Which of these 14 crystals of space group P-6m2 has an electronic permittivity of 7.5, within 0.2? We find out by running PBE in Quantum ESPRESSO 7.5 on one candidate at a time.

Earlier calculations tell us the minimum direct gap of all the candidates. Let us write them down.

```
candidate,minimum direct gap (eV)
Y2Te2S,1.5
Y2Te2Se,1.4
Tl3BrCl2,2.2
RbCa4AsO3,1.7
Tl3I2Br,2.0
Tl3BrF2,2.1
La2BeP2Te,1.7
Y2MgSe4,1.6
Be2AlN2Cl,2.0
YHSe,1.9
Cs3BrCl2,4.4
La2CdP2Te,1.5
KSrCO3F,4.1
Rb3BrCl2,4.2
```

We lean on a trend from earlier results. In crystals of space group P-6m2, the ones with a larger minimum direct gap mostly show a lower electronic permittivity, and that tells us where to look. We begin with Tl3I2Br and get 5.1. Since we're below the target, we try Y2Te2Se, with its smaller minimum direct gap of 1.4 eV. It gives 7.5. So this is the crystal we are looking for, and we stop after two runs.